# Locating a prescribed minimum direct gap among crystals of space group Pm

A search was undertaken among 9 crystals of space group Pm for a minimum direct gap of 3.1 eV, within 0.1 eV. Candidates are treated individually, with LDA in GPAW 26.7.0. The structures used here were relaxed beforehand with PBE.

The mean atomic mass of each candidate is already known and is listed in the following table.

| candidate | mean atomic mass (u) |
|---|---|
| ScAlGa2N4 | 33.4 |
| Al3BiO6 | 38.6 |
| ScAl3O6 | 22.2 |
| HfMoO5 | 50.6 |
| Cd3HgS4 | 83.3 |
| Si5GeN8 | 23.2 |
| MgCdGe2O4 | 43.2 |
| Pb2TeS | 143.5 |
| Al4PN3 | 22.6 |

For crystals of space group Pm, a higher mean atomic mass has mostly been accompanied by a smaller minimum direct gap in earlier results. This relation is used to direct the search.

The search started from Pb2TeS, for which the calculated minimum direct gap is 0.5 eV. The result lies below the target. Accordingly, HfMoO5 was selected, whose mean atomic mass of 50.6 u is lower. Its calculation yielded 0.9 eV. Since the value falls short of the target, the next candidate was chosen with a lower mean atomic mass. This is Al4PN3, at 22.6 u, and the result was 0.5 eV. The result for Al4PN3 moved away from the target, contrary to the rule of thumb, which indicates that mean atomic mass is not the only factor. The search continues. As the value is too low, the search moved to a lower mean atomic mass, taking ScAl3O6 (22.2 u). The outcome was 3.1 eV. As this agrees with the target of 3.1 eV, the crystal in question is the one sought, found after four runs.